**On the biaxial strain in the (001) plane required for a target minimum direct gap in SiGeN2O (Cc)**

The question addressed here is at which biaxial strain in the (001) plane the minimum direct gap of SiGeN2O (Cc) equals 3.086 eV to within 0.050 eV. Calculations with PBE in VASP are used to answer it. The available runs are restricted to the settings -3, -1.5, 0, +1.5 and +3 %.

The first run, at 0 %, gives 3.660 eV. As the value is too high and its dependence on the setting is not yet known, the next run is placed at -1.5 %. It gives 3.886 eV. From the last two runs, a linear estimate puts the target at approximately +3.8 %. The next run is therefore at +3 %, the nearest setting available, and gives 3.116 eV. The result agrees with the target of 3.086 eV within the tolerance, so no further run is needed.